### Share of Pb replaced by Sn required for a target mean nearest-neighbour distance in PbSe (rock salt)

At which share of Pb replaced by Sn does the mean nearest-neighbour distance of PbSe (rock salt) come to 3.0574 Å, within 0.0040 Å? Calculations with TPSS in VASP answer this. Calculations can be run only at the following settings: 0, 25, 50, 75 and 100 %.

Starting at 75 %, the calculation gives 3.0385 Å.
The value is below the target. With only one run it is not yet clear which direction raises it, so the next run is at 25 %, which gives 3.0800 Å.
The straight line through the last two points crosses the target at about 52 %. Running at 50 %, the closest available setting, gives 3.0595 Å.
This meets the tolerance, and no further runs are needed.